The question is which of 9 crystals that contain oxygen has a minimum direct gap of 1.47 eV, within 0.10 eV. I calculate the minimum direct gap for one candidate at a time with PBEsol+D3(BJ) in GPAW 26.7.0. All structures used here had first been relaxed with PBE+D3(BJ).

Known beforehand is the mean atomic mass of each candidate, as listed here:

| candidate | structure | mean atomic mass (u) |
|---|---|---|
| Li4I2O | I4/mmm | 43 |
| SeO2 | Pmc2_1 | 37 |
| CdPb3O4 | P4mm | 100 |
| CdH2O2 | P-3m1 | 29 |
| SbPO4 | P2_1/m | 36 |
| AlH3O3 | P2_1/c | 11 |
| SbBrO | Pnma | 73 |
| ZnSnO2 | P4mm | 54 |
| SnO | Cmc2_1 | 67 |

Earlier results for crystals that contain oxygen show that those with a higher mean atomic mass mostly have a smaller minimum direct gap. I use this to guide the choice of the next candidate.

I start with AlH3O3. Its minimum direct gap comes out as 5.48 eV. Too high. The next candidate has a higher mean atomic mass: SbBrO (73 u). The result is 2.32 eV. A straight line through the last two results puts the target at a mean atomic mass of about 90 u. Among the remaining candidates, CdPb3O4 comes nearest (100 u). It gives 1.51 eV. That matches the target of 1.47 eV within the tolerance, and I stop after three runs.